## A target band gap among crystals that contain zirconium

We seek a crystal with a band gap of 3.88 eV, within 0.10 eV, among 12 crystals that contain zirconium. Each candidate is calculated in turn with BLYP, using SIESTA 5.4.2. Before these calculations, all structures had been relaxed with PBE.

The mean atomic mass is already known for every candidate. The table below lists it.

| candidate | structure | mean atomic mass (u) |
|---|---|---|
| NaLaZr2O6 | P4/mmm | 44.0 |
| Ba4CaZr5O15 | Cmmm | 51.4 |
| ZrAl4C4 | P-3m1 | 27.5 |
| Zr2TiO6 | P-3m1 | 36.3 |
| Ba4Zr5PbO15 | Cmmm | 58.1 |
| ZrHfSi2 | Pmc2_1 | 81.5 |
| SrZr2PbO6 | P4/mmm | 57.3 |
| ZrHfMo4N6 | R3 | 61.5 |
| ZrHfN2 | C2/m | 74.4 |
| Li2ZrO3 | C2/c | 25.5 |
| ZrHf3N2 | Cc | 109.1 |
| Zr3Si3N8 | R3 | 33.6 |

Earlier work on crystals that contain zirconium links the mean atomic mass to the band gap inversely. Where the mean atomic mass is higher, the band gap mostly falls. This guides the selection. The first candidate is Zr3Si3N8. Its band gap comes out as 2.45 eV. The result is below the target. Moving to a lower mean atomic mass leads to Li2ZrO3, whose mean atomic mass is 25.5 u. The calculation gives 3.88 eV. With this result the sought crystal is found. The search is complete.